The question is which of 12 arsenic-doped crystals that contain sulfur reaches a substitution energy of 1.494 eV, within 0.060 eV. I compute the candidates one by one with PET-MAD-S 1.6+D3(BJ) in UPET. The distance to the site's neighbours of each candidate is known from earlier calculations and is listed below.

```
candidate   crystal structure                                                              defect  mean distance to neighbours (Å)
Mo2TeS3                 P-6m2                                          As-doped, cell of 36 atoms                           2.5133
WS2                  P6_3/mmc  As-doped, +3% biaxial strain in the (0001) plane, cell of 24 atoms                           2.5520
WMoS4                     R3m  As-doped, +1% biaxial strain in the (0001) plane, cell of 24 atoms                           2.5483
Mo4Se7S                  P3m1                                          As-doped, cell of 36 atoms                           2.5453
Zr3Se4S2                   R3                                          As-doped, cell of 36 atoms                           2.6284
Mo4Se5S3                 P3m1                                          As-doped, cell of 36 atoms                           2.5586
Cd6Se5S                  P3m1                                          As-doped, cell of 36 atoms                           2.5505
W2Se3S                   P3m1                                          As-doped, cell of 24 atoms                           2.5395
ZrHfS4                   P2/m   As-doped, +2% biaxial strain in the (100) plane, cell of 24 atoms                           2.6399
MoSeS                   P-6m2                                          As-doped, cell of 36 atoms                           2.5449
GaIn3Se2S2               P3m1                                          As-doped, cell of 32 atoms                           2.5674
WMo3S8                   Pmm2                                          As-doped, cell of 24 atoms                           2.5490
```

Earlier results for arsenic-doped crystals that contain sulfur show that those with a larger distance to the site's neighbours mostly have a higher substitution energy. I used this to choose among the candidates.

1. Starting with As-doped Zr3Se4S2, I obtain a substitution energy of 2.480 eV.
2. Too high, so next comes As-doped GaIn3Se2S2 with a smaller distance to the site's neighbours of 2.5674 Å, giving 1.645 eV.
3. The last two results, joined by a straight line, suggest a distance to the site's neighbours of about 2.5564 Å. I take As-doped Mo4Se5S3 (2.5586 Å) as the nearest candidate left and get 1.451 eV.

With this result, the search is complete. This is the crystal I was after.